## A scan over the pressure to reach a wanted mean nearest-neighbour distance for LuYAl2O6 (P4/mmm)

Our aim is a mean nearest-neighbour distance of 1.9847 Å for LuYAl2O6 (P4/mmm), within 0.0008 Å. The setting to vary is the pressure, and each run is an LAK calculation in VASP 6.6.1. Runs can be done at 0, 1.5, 3, 4.5 and 6 GPa, but not at any setting in between or beyond.

A first calculation at 0 GPa yields 1.9939 Å. Physics helps here: pressure usually brings the atoms closer together. As the current value is too high, we move to 1.5 GPa. The result is 1.9896 Å. From a straight line through the two latest results, the target should be reached at about 3.2 GPa. Running at 3 GPa, the nearest option, gives 1.9853 Å. That meets the target of 1.9847 Å. The search is complete after three runs.